Which of the films that contain lanthanum has the required density of states near the Fermi level

The task is to find which of 11 films that contain lanthanum has a density of states near the Fermi level of 0.935 states/eV per atom, within 0.030 states/eV per atom. The density of states near the Fermi level is computed with PBEsol in VASP, one candidate at a time.

Earlier calculations give the following values of mean nearest-neighbour distance for the candidates:

```
candidate         crystal structure                     film  mean nearest-neighbour distance (Å)
LaMnRuSi2(100)                I-4m2                    4.1 Å                               2.4930
LaAl3Cu(100)                   I4mm                    8.5 Å                               2.5980
La2BiO2(101)                 I4/mmm                    3.9 Å                               2.4665
LaIrSi3(100)                   I4mm                    4.3 Å                               2.5241
LaAu2(110)                        –   8 Å, Au at the surface                               2.8447
LaTl3(111)               Cu3Au type                    5.5 Å                               3.1166
La3Cd4Hg2(11-20)                  –   8 Å, Cd at the surface                               3.0311
Ac3La2(110)                       –  10 Å, La at the surface                               3.6409
LaMgAg2(110)                Heusler                    7.6 Å                               2.9809
LaYSi(100)                   I4/mmm                    4.4 Å                               2.8972
CaLa2ScCd4(110)                   –  11 Å, Sc at the surface                               3.1285
```

Among films that contain lanthanum, a larger mean nearest-neighbour distance has mostly gone with a higher density of states near the Fermi level in earlier results, and this guides which candidate to try next. Run 1: LaYSi(100), giving 1.409 states/eV per atom. Too high. We move to a crystal with a smaller mean nearest-neighbour distance, namely LaMnRuSi2(100) (2.4930 Å), which gives 0.919 states/eV per atom. That meets the requirement, and this crystal is the one the search was after. The search took two runs.